Here is how I searched 15 crystals of two elements for a density of 5.802 g/cm³, within 0.500 g/cm³. The runs used PBEsol in VASP 6.6.1, one candidate at a time.

For guidance I used the mean atomic mass, which is known for all of them:

| candidate | structure | mean atomic mass (u) |
|---|---|---|
| Cu4Ag | C2/m | 72 |
| Si3Sn2 | Imm2 | 64 |
| Sb2Se | I4_1/amd | 107 |
| Ta8Cr | I4/mmm | 167 |
| ZnTe | rock salt | 96 |
| Ca2Si | antifluorite | 36 |
| Ag3Au | Cmmm | 130 |
| FePt | Imm2 | 125 |
| Ta6O | C2/m | 157 |
| GeF2 | fluorite | 37 |
| GaN | P4_2/mnm | 42 |
| BaO | zinc blende | 77 |
| ZrSi | Cmmm | 60 |
| Y2Mg | R32 | 67 |
| CuAu2 | P-3m1 | 152 |

The choice follows a trend seen for crystals of two elements: where the mean atomic mass is higher, the density is mostly higher too. I started with Cu4Ag, which gave 9.634 g/cm³. That is too high, so I picked a crystal with a lower mean atomic mass: GeF2, at 37 u. It gave 4.557 g/cm³. A linear estimate from the last two results points to a mean atomic mass near 46 u. The closest remaining candidate is GaN (42 u). The result was 5.845 g/cm³. GaN hits the target at 5.845 g/cm³, after three runs.